Screening crystals of space group P4/mmm for a given degree of spin polarisation near the Fermi level

Here we search 11 crystals of space group P4/mmm for a degree of spin polarisation near the Fermi level of 60.00 %, allowing 0.90 %. The calculations use vdW-DF-cx in SIESTA and treat one candidate at a time. We take the crystal structures as relaxed earlier with PBEsol.

For every candidate the mean atomic mass is known in advance, as listed below.

| candidate | mean atomic mass (u) |
|---|---|
| SrTi3O6 | 32.72 |
| CaTi3O6 | 27.97 |
| FeCo2Pd | 70.03 |
| Fe6CuPt | 74.21 |
| FeCo2Ni | 58.10 |
| GaFe2Au | 94.60 |
| Fe6AuPt | 90.89 |
| BaTi3O6 | 37.69 |
| Co3Cu | 60.09 |
| FeNiPdPt | 104.01 |
| Fe6AgPt | 79.75 |

To choose among the candidates, we use a trend seen in earlier results for crystals of space group P4/mmm: those with a higher mean atomic mass mostly show a lower degree of spin polarisation near the Fermi level.

For Fe6CuPt, the first crystal we calculate, the degree of spin polarisation near the Fermi level is 28.64 %. This is too low, so we turn to a crystal with a lower mean atomic mass: CaTi3O6, whose mean atomic mass is 27.97 u. It gives 72.85 %. From a linear estimate based on the last two runs, the target should lie at a mean atomic mass near 41.41 u. The closest candidate left is BaTi3O6, with 37.69 u. Its result is 59.93 %. This crystal is the one we were looking for, so the search ends here.